Solution sheet: band gap of crystals that contain selenium

Which of 14 crystals that contain selenium has a band gap of 1.03 eV, within 0.09 eV? The band gap is calculated for one candidate at a time, with TPSS in VASP 6.6.1. The structures come from an earlier relaxation with r2SCAN.

Each candidate's mean atomic mass is known in advance. It is given below.

```
candidate          mean atomic mass (u)
Pb3Se2S (Immm)                      135
Al3GaCd2Se8 (C2)                     72
Ba2MgWSe6 (Fm-3m)                    96
In2TeSe (P4/mmm)                    109
Na3Y3Se2S4 (P-1)                     52
Mg2CdWSe6 (Imm2)                     82
Si4Se7S (C2)                         58
Pb5Se2S3 (Immm)                     129
Cd8Se5S3 (R3m)                       87
PdSe2 (Pa-3)                         88
Cd2TeSe (Pmn2_1)                    108
ZnHg3Se2S2 (Pmm2)                   111
Cd5SeS4 (Imm2)                       77
SnPbTeSe (R3m)                      133
```

The rule for crystals that contain selenium is simple. A higher mean atomic mass mostly comes with a smaller band gap. So mean atomic mass guides the search. The calculation for Mg2CdWSe6 comes first. It gives a band gap of 0.27 eV. The value is too low. A lower mean atomic mass should help, so we try Si4Se7S (58 u). It gives 2.66 eV. From the last two results, a straight line points to a mean atomic mass near 74 u. Al3GaCd2Se8 is nearest among the rest, at 72 u. It gives 2.02 eV. This is too high, so we need a higher mean atomic mass. Cd5SeS4 has 77 u. Its result is 1.08 eV. So this is the crystal we wanted. It meets 1.03 eV.